For WPCl (single layer), we look for the biaxial strain in its plane that brings the maximum zone-centre phonon frequency without LO shift to 389.4 cm⁻¹, within 2.0 cm⁻¹. The runs are done with PBEsol in VASP 6.6.1. Runs can only be done at 0, +1, +2 and +4 %. Nothing in between is available.

The first run, at 0 %, gives 404.3 cm⁻¹. With the first run at an extreme setting giving too high a value, there was only one way to go, and +1 % was run next, giving 397.4 cm⁻¹. A straight line through the two latest runs crosses the target at about +2.2 %. The run at +2 %, nearest to this, gives 389.8 cm⁻¹. This lies within the tolerance, and the search ends.

The table lists all runs described above, in the order in which they were made.

| strain (%) | max. phonon at Γ, no LO shift (cm⁻¹) |
|---|---|
| 0 | 404.3 |
| 1 | 397.4 |
| 2 | 389.8 |